The question is which of 10 crystals with the zinc-blende structure has a volume per atom of 16.155 Å³, within 0.700 Å³. The volume per atom is calculated with SCAN in GPAW, one candidate at a time. The table gives the known mean atomic mass of every candidate.

| candidate | mean atomic mass (u) |
|---|---|
| MgTe | 76 |
| InP | 73 |
| TaC | 96 |
| BP | 21 |
| InAs | 95 |
| AlP | 29 |
| HgS | 116 |
| GaBi | 139 |
| ZrC | 52 |
| GaP | 50 |

Within crystals with the zinc-blende structure, those with a higher mean atomic mass have mostly shown a larger volume per atom in earlier results, and the selection follows this rule.

The search opens with GaBi, at 31.476 Å³. This is too high, so a crystal with a lower mean atomic mass is next: ZrC, with 52 u. It gives 16.297 Å³. This crystal meets the target of 16.155 Å³, so the search ends after two runs.